Which of 13 crystals of space group Pmm2 has a transverse speed of sound of 4.862 km/s, within 0.100 km/s? To answer this, we calculate the transverse speed of sound with MACE-MPA-0 in MACE, one candidate at a time. We start from the mean atomic mass, which is known for all candidates. It is listed here:

```
candidate,mean atomic mass (u)
Cu6Ag6Sn3Sb,94.1
In3Ag3Sb2,113.9
AlCuRu2,73.2
AlCuRh2,74.1
FeCuRe2,123.0
ZrHf2TaO8,63.1
TiSi2Ge4SnO16,32.1
Ni3Cu3Sn2,75.5
Ba10Al10InPb,89.3
HfSi2Ge2Sn3O16,41.3
SrHgPCl,88.7
Ti2SiC,34.0
NiCuAg4Sb2,99.7
```

Among crystals of space group Pmm2, earlier results show a general pattern: where the mean atomic mass is higher, the transverse speed of sound is mostly lower. This helps guide the search.

1. For the first candidate, Ni3Cu3Sn2, the transverse speed of sound is 2.262 km/s.
2. Below the target: a lower mean atomic mass is needed, and TiSi2Ge4SnO16, at 32.1 u, gives 4.894 km/s.

This matches the target within the tolerance, so this crystal is the one we were looking for.